Calculations with PBE in VASP are used to find at which strain along [110] under uniaxial stress the band gap of Ba2ZrTiO6 (P4/mmm) comes to 1.769 eV, within 0.004 eV. Runs could be performed at -1.2, 0, +1.2 and +2.4 % and at no other settings.

The search begins at 0 %, which gives 1.760 eV.

Too low as it stands, the result leaves the direction open, so the next run is placed at -1.2 %. It gives 1.770 eV. The result falls within the tolerance, which concluded the search.